### Screening crystals of four elements by longitudinal speed of sound

Which of 8 crystals of four elements has a longitudinal speed of sound of 5.87 km/s, within 0.10 km/s? We calculate the longitudinal speed of sound candidate by candidate with PET-OMat-S+D3(BJ) in UPET.

The following table gives the volume per atom of the candidates, as obtained in earlier calculations.

```
candidate     structure  volume per atom (Å³)
Al3Ga2As3P2        Imm2                 21.74
Zn2HgTe2Se        I-4m2                 28.39
Cd2GeSnP4            P1                 23.84
Ga3SbAsP             Cm                 23.77
Cs2GePbI6         Fm-3m                 45.42
In4SbAsP2          Amm2                 28.58
Hf3Si6Ge3N16         P1                 12.30
YScIn2N4            R3m                 12.74
```

Among crystals of four elements, a larger volume per atom has mostly gone together with a lower longitudinal speed of sound in earlier results, and the search makes use of this.

Candidate one is Cs2GePbI6, which yields 2.62 km/s. Since the result is too low, we go to a smaller volume per atom: Ga3SbAsP, at 23.77 Å³, gives 4.71 km/s. Too low. Next comes YScIn2N4, with a smaller volume per atom of 12.74 Å³. We obtain 6.73 km/s. Too high. Next comes Al3Ga2As3P2, with a larger volume per atom of 21.74 Å³. We obtain 5.86 km/s. With its value inside the tolerance around the target of 5.87 km/s, this crystal completes the search after four runs.